Finding the biaxial strain in the (10-10) plane that gives LaRu3Si2 (P6/mmm) a chosen volume per atom

The goal is to find the biaxial strain in the (10-10) plane that gives LaRu3Si2 (P6/mmm) a volume per atom of 16.498 Å³, within 0.030 Å³. Calculations with PBEsol in VASP are used for this. Results can be computed for -1, 0, +1 and +2 %, but not for any other setting.

At 0 %, the first run gives 16.329 Å³. So far the result is too low. Since stretching a crystal usually gives it more volume, the next setting should be +2 %. The run with +2 % gives 16.674 Å³.

I drew a straight line through the last two results. It meets the target at about +1.0 %. The nearest setting is +1 %, which gives 16.501 Å³. This result is within the tolerance of the target. The search ends here.